### Target volume per atom for Ac (fcc): a search over share of Ac replaced by La

Here the share of Ac replaced by La is varied until the calculated volume per atom of Ac (fcc) lies within 0.500 Å³ of 41.673 Å³. All runs use r2SCAN in the unnamed plane-wave code. No runs can be made between the listed settings, which are 0, 25, 50, 75 and 100 %.

Starting at 0 %, the workflow obtains 46.346 Å³. With the starting setting at the edge of what is available and its result above the target, the search can only proceed in one direction. It moves to 50 %, where the calculation returns 41.397 Å³. The value is close enough to the target, and the workflow ends the search at this point.